The question was at which biaxial strain in the (0001) plane the mean nearest-neighbour distance of Si12Ge3Sn (R3m) came to 2.3811 Å, within 0.0010 Å. This was answered by PBEsol calculations in VASP. We could run the calculations at -1.5, -0.75, 0, +0.75 and +1.5 %, and at no other settings.

The series began at -0.75 %, with a result of 2.3699 Å. Result too low. Because stretching a crystal usually moves its atoms apart, the search moved to 0 %, which returned 2.3762 Å.

From a straight line through the last two points, the target lay at about +0.58 %. At +0.75 %, the nearest available setting, the result was 2.3816 Å. The result lay within the tolerance, so the search stopped there.

Each run described above is listed here in the order it was done.

```
strain (%)  mean nearest-neighbour distance (Å)
-0.75                                    2.3699
0                                        2.3762
0.75                                     2.3816
```